Which biaxial strain in the (001) plane gives Lu2Si2O7 (C2/m) a minimum direct gap of 4.533 eV, to within 0.020 eV? We find out by calculating with PBE in VASP 6.6.1. The settings we can actually compute are 0, +1, +2 and +3 %, and that is the full list.

We begin with 0 %, which gives 4.849 eV. Starting at an end of the range, we get a value that is too high. That leaves one direction to search in. +1 % comes next and gives 4.748 eV.

A straight line through our last two results says about +3.1 %. We pick +3 %, the setting nearest to it, and get 4.529 eV. We now hit 4.533 eV within the tolerance, which finishes the search after three runs.